The question was at which biaxial strain in the (0001) plane the band gap of B2PN (R3m) would reach 0.60 eV, within 0.02 eV, and we answered it with PBE calculations in VASP. Only the settings 0, +1, +2 and +3 % are admissible for the calculations.

We opened with a run at 0 %. It returned 0.32 eV. That first run, at the outermost setting, gave a value that was too low. Nothing lay past it, so we went the other way to +1 %, and the result was 0.47 eV.

We drew a straight line through the last two points, which hit the target near +1.9 %. We ran at +2 %, the closest setting we had, and got 0.60 eV. That was within the tolerance, so we stopped there.